Calculations with SCAN in VASP 6.6.1 are used to find the pressure at which HfN (rock salt) attains a lattice parameter a of 4.496 Å, to within 0.002 Å. Calculations are available only at the settings 0, 1.5, 3 and 6 GPa.

At 3 GPa, the initial run gives 4.481 Å. The value obtained so far is too low. Since pressure usually shortens the lattice parameters, the next run uses 1.5 GPa, which gives 4.489 Å. By a linear estimate through the last two points, the target lies at about 0.2 GPa. The next run therefore uses 0 GPa and gives 4.497 Å. This is within the tolerance, and the search ends after three runs.